At which biaxial strain in the (010) plane does the in-plane stress of BaSrZr2O6 (Amm2) come to 4.114 GPa, within 0.800 GPa? Calculations with PET-OMat-S in UPET 0.3.1 answer this. Keep in mind that calculations are possible at -3, -1.5, +1.5 and +3 % only.

The first run, at -3 %, gives -9.843 GPa. So far the result is too low, and it is known that more stretching needs more tensile stress. The search therefore continues with +1.5 % and obtains 3.883 GPa. The target of 4.114 GPa is now met within the tolerance, and the search is complete.